In this example we search 13 crystals of space group Pm for a minimum direct gap of 0.63 eV, allowing 0.10 eV, and we calculate the minimum direct gap of one candidate at a time with PBEsol in Quantum ESPRESSO. We already know the mean atomic mass of all the candidates, and it is given in the following table.

\begin{tabular}{lr}
\hline
candidate & mean atomic mass (u) \\
\hline
NaLiHf4Bi2O12 & 68 \\
Al7BN8 & 19 \\
Cd4Se3S & 90 \\
YAlGa2P4 & 47 \\
Zn3HgSe4 & 89 \\
ZnCd3Te4 & 114 \\
Al3GaO6 & 25 \\
Mg4Se3S & 46 \\
Ge5SnN8 & 42 \\
ZrSi3O8 & 25 \\
Al6AsP5 & 33 \\
Al4As3P & 45 \\
Ga3AlN4 & 37 \\
\hline
\end{tabular}

Among crystals of space group Pm, a higher mean atomic mass has mostly gone together with a smaller minimum direct gap in earlier results. We use this trend to decide which candidate to try next.

The first candidate is Al6AsP5, and the calculation gives a minimum direct gap of 1.33 eV.

As the last result is too high, we pick YAlGa2P4, whose mean atomic mass of 47 u is higher, and find 1.08 eV.

A straight line through the last two results puts the target at a mean atomic mass of about 72 u. Of the crystals left, NaLiHf4Bi2O12 comes nearest, with 68 u, and it gives 3.61 eV.

Contrary to the rule of thumb, NaLiHf4Bi2O12 took us further from the target, which shows that the mean atomic mass does not decide everything. The search goes on. Since the result is too high, ZnCd3Te4 comes next. Its mean atomic mass of 114 u is higher. The calculation gives 0.69 eV.

Since this is within the tolerance of the target, this crystal is the one we were looking for.